The runs below search for the biaxial strain in the (001) plane that gives ScTaMo2 (P2/m) a Fermi velocity of 4.008 ×10⁵ m/s, allowing 0.020 ×10⁵ m/s either way. They were done with LDA in FLEUR. All crystal structures in this set come from an earlier relaxation with PBE. The settings covered by the runs are -2, -1, 0, +1 and +2 %. No other settings can be checked with this data.

A first run is made at 0 %. It gives 4.104 ×10⁵ m/s.
Since the value is too high and the direction is not yet known, a second run is made at -2 %. The result is 4.279 ×10⁵ m/s.
Following a straight line through the two most recent runs, the target would be met at roughly +1.1 %. At +1 %, the nearest setting, the result is 4.007 ×10⁵ m/s.
This meets the target of 4.008 ×10⁵ m/s within the tolerance. The search took three runs in total.